Searching crystals of space group Cm that contain phosphorus for a given estimated Vickers hardness

Target: an estimated Vickers hardness of 4.27 GPa, give or take 0.20 GPa. Candidates: 14 crystals of space group Cm that contain phosphorus. Method: PET-MAD-S 1.6 in UPET, one crystal per run.

Earlier calculations give the bulk modulus for each candidate, as follows.

```
candidate      bulk modulus (GPa)
GaInP2                      71.11
AlGa4P4N                    90.82
AlGaIn3P5                   69.37
Al4In2SbAs3P2               62.99
Al5GaAs3P3                  72.62
In7AsP6                     63.43
In6Sb2As2PN                 56.97
AlGa2SbP2                   67.60
Al6GaAs6P                   68.78
Ga5AsP3N                    87.44
In6SbAs3P2                  56.54
Ga3SbAsP                    62.01
In5As2P3                    60.94
AlGa3PN3                   151.86
```

In earlier results for crystals of space group Cm that contain phosphorus, bulk modulus and estimated Vickers hardness mostly rise together: a higher bulk modulus, a higher estimated Vickers hardness. That tells us where to look.

The first crystal calculated is Ga3SbAsP. Result: 5.92 GPa. The result is above the target, so we move to a lower bulk modulus. In6SbAs3P2 has 56.54 GPa and gives 3.89 GPa. Too low, so we go to a higher bulk modulus: In5As2P3 (60.94 GPa), which gives 4.15 GPa. That fits, so the search stops with this crystal after three runs.